The question addressed here is at which share of B replaced by C the lattice parameter c of CoNiB2 (Amm2) comes to 7.17 Å within 0.01 Å. Calculations with PBEsol in VASP provide the answer. Calculations are available only at the settings 0, 8.33, 12.5 and 25 %.

The search begins at 0 %, where the result is 7.22 Å.

The value from the first run, made at the end of the available range, is too high. The search accordingly moves to the settings that remain on one side, beginning with 12.5 %, which gives 7.13 Å.

A linear estimate from the last two results places the target near 6.9 %. The closest setting available, 8.33 %, yields 7.17 Å.

This is within the tolerance, and the search ends after three runs.